The aim is to find, among 10 single layers that contain tellurium, one whose effective hole mass is 0.221 mₑ within 0.030 mₑ. Candidates are done one at a time, with PBE in VASP.

The table below gives the minimum direct gap of each candidate, taken from earlier calculations.

```
candidate,minimum direct gap (eV)
WMoTe2Se2,1.242
ScBi2SbTe6,1.241
W3TeS5,1.691
Mo2TeSe3,1.329
GeBi2Te3Se,0.876
GaBi2SbTe6,0.645
YSnSbTe4,0.615
GeTe,0.926
Mo2TeSeS2,1.445
LaSnSbTe4,0.699
```

The candidates are single layers that contain tellurium. In earlier results for such crystals, a larger minimum direct gap mostly went with a larger effective hole mass. This rule guides the search. The search starts with W3TeS5, whose effective hole mass is 0.471 mₑ. The value is too high. So the next pick is Mo2TeSeS2, whose minimum direct gap is smaller, at 1.445 eV. It gives 5.896 mₑ. This is a step away from the target, contrary to the rule of thumb. The minimum direct gap of Mo2TeSeS2 did not predict it well. The search continues. Being above the target, this result points to a crystal with a smaller minimum direct gap. YSnSbTe4, whose minimum direct gap is 0.615 eV, gives 0.226 mₑ. This is the crystal that was sought. The search ends.